Among 9 crystals that contain hydrogen, the search is for a crystal with a minimum direct gap of 2.4 eV, allowing 0.1 eV. Each candidate's minimum direct gap is computed in turn with PBEsol in GPAW. Before these calculations, the structures were relaxed with a different method, r2SCAN.

The table below gives the known mean atomic mass of every candidate.

```
candidate  structure  mean atomic mass (u)
InHO2         Pmn2_1                 36.96
CaHF          P4/nmm                 20.03
SrHF          P4/nmm                 35.88
BaPH             R3m                 56.44
SnH5CI3N2       Amm2                 45.37
CaH2          rutile                 14.03
NaTeHO4       P2_1/c                 30.80
NaHSO4        P2_1/c                 17.15
MgHF          P4/nmm                 14.77
```

Among crystals that contain hydrogen, previous calculations indicate that a higher mean atomic mass usually goes with a smaller minimum direct gap. This trend informs which candidate to examine next.

1. For SnH5CI3N2, the first crystal examined, the result is 0.7 eV.
2. Since the value is too low, the next candidate should have a lower mean atomic mass. NaTeHO4, with 30.80 u, gives 2.4 eV.

The result identifies this crystal as the one sought, which concludes the search.